For ZnCdO2 (P-4m2), we searched for the share of Cd replaced by Mg at which the Young's modulus equals 115.9 GPa to within 2.0 GPa, using MACE-MPA-0 as implemented in MACE 0.3.16. Only the settings 0, 33.3, 66.7 and 100 % are accessible in these calculations.

Starting at 66.7 %, we obtain 98.9 GPa. The result is too low, but with only one point the direction of change is unknown. A second run at 33.3 % gives 84.9 GPa. The value moved away from the target instead of toward it. A run on the other side, at 100 %, yields 117.0 GPa. The result falls within the tolerance, which completes the search after three runs.

The table below lists all runs described above, in the order in which they were carried out.

| share replaced (%) | Young's modulus (GPa) |
|---|---|
| 66.7 | 98.9 |
| 33.3 | 84.9 |
| 100 | 117.0 |